The task was to determine at which biaxial strain in the (0001) plane B2SbAs (P3m1) has a volume per atom of 15.9 Å³ to within 0.1 Å³. I answered it with PBE runs in VASP. In this setup, runs are possible only at -2.4, -1.6, -0.8 and 0 %.

The first run, at 0 %, gave 16.2 Å³. The value so far is too high. Since stretching a crystal usually gives it more volume, I moved to -1.6 %, which gave 15.7 Å³. A straight line through the last two runs reaches the target at about -0.96 %. The nearest available setting is -0.8 %, which gave 15.9 Å³. The result lies within the tolerance of the target, so no further runs are needed.